### Searching crystals that contain indium for a wanted volume per atom

The search runs over 15 crystals that contain indium. The target volume per atom is 16.1 Å³, within 0.7 Å³. One candidate at a time gets a PBEsol calculation in VASP. One thing is known in advance: the mean atomic mass. This table gives it for each candidate.

| candidate | structure | mean atomic mass (u) |
|---|---|---|
| In2BAs3 | I-4m2 | 78 |
| Sc2AlIn2N5 | Cm | 42 |
| LuScIn2O6 | I-42m | 55 |
| Ba3In2O5F2 | I4/mmm | 63 |
| MgIn2Te4 | I-4 | 109 |
| SrIn2As2 | P6_3/mmc | 93 |
| Ga2In2AsP3 | Fmm2 | 67 |
| YIn7N8 | P4/mmm | 63 |
| Al4In3As4P3 | R3m | 60 |
| AlIn4Sb2P3 | R3m | 82 |
| Zr4AlIn | P-6m2 | 84 |
| YSc2In3N6 | Cm | 51 |
| Ga2In2SbAs3 | Pmm2 | 89 |
| KNa3In4Te8 | P422 | 99 |
| Y6ZnInC2 | P4/mmm | 74 |

Earlier results give us a hint for crystals that contain indium. Those with a higher mean atomic mass mostly have a larger volume per atom as well. We let this guide the choice.

We start with SrIn2As2. The result is 28.0 Å³. That is too high. So we want a crystal whose mean atomic mass is lower. We take Ba3In2O5F2, with a mean atomic mass of 63 u. It gives 16.5 Å³. This is close enough to 16.1 Å³. So this crystal is the one we wanted.